The question is at which pressure the volume per atom of Ba2SrO3 (Cmcm) reaches 18.758 Å³, within 0.060 Å³. Calculations with PBEsol in the unnamed plane-wave code answer it. The set of accessible settings is limited to 0, 1.5, 3, 4.5 and 6 GPa.

At 3 GPa, the first run gives 18.091 Å³.

Status: the value is too low. Known relation: pressure lowers the volume per atom. Next setting: 1.5 GPa. Result: 18.404 Å³.

By a straight line through the last two points, the target lies near -0.2 GPa. 0 GPa is the nearest setting available. It yields 18.748 Å³.

This lies within the tolerance. The search ends after three runs.